Find the biaxial strain in the (0001) plane for which the density of NaS (P-62m) equals 1.97 g/cm³, within 0.01 g/cm³. The calculations use PBE and run in VASP. A calculation is possible at -2, -1, 0, +1 and +2 %, but at no other setting.

Start with 0 %. The calculation returns 2.00 g/cm³. The value so far is too high. We know that stretching a crystal usually lowers its density. So the next setting is +1 %, on the side this points to. It gives 1.97 g/cm³. This meets the target of 1.97 g/cm³ within the tolerance. The search took two runs.